The biaxial strain in the (100) plane that gives Co3Rh (P2_1/m) a chosen maximum atomic spin moment

Runs with LDA in VASP 6.6.1 search for the biaxial strain in the (100) plane that brings the maximum atomic spin moment of Co3Rh (P2_1/m) to 1.41 μB, within 0.01 μB. At -4.5, -3, -1.5 and 0 % a run is possible, and at no other setting.

At 0 %, the first result is 1.51 μB.

Already at an end of the range, the first run gave a value that is too high. That leaves settings on one side only. Next is −3 %, which gives 1.41 μB.

This lies within the tolerance. Done in two runs.